The task: find the pressure at which Sr2RuSnO6 (I4/m) has a lattice parameter a of 5.5713 Å, within 0.0100 Å. We calculate with SevenNet-0 in SevenNet. We restrict the search to 0, 2.5, 5 and 10 GPa, since these are the only settings at which a run is possible.

Our first setting is 0 GPa. It gives 5.6677 Å. The value so far is too high. Since pressure usually shortens the lattice parameters, we move to 2.5 GPa, which gives 5.6307 Å.

We fit a straight line to the last two runs and read off about 6.5 GPa. The run at 5 GPa, nearest to that, gives 5.5966 Å. The last step goes the right way but not far enough, so we move on to 10 GPa. It gives 5.5350 Å. The target, 5.5713 Å, lies between the results for 5 GPa and 10 GPa, but neither is within the tolerance. The closest is 5 GPa, with 5.5966 Å. A straight line between the two results reaches the target at about 7.1 GPa.

All runs from the steps above appear below, listed in the order we made them.

| pressure (GPa) | a (Å) |
|---|---|
| 0 | 5.6677 |
| 2.5 | 5.6307 |
| 5 | 5.5966 |
| 10 | 5.5350 |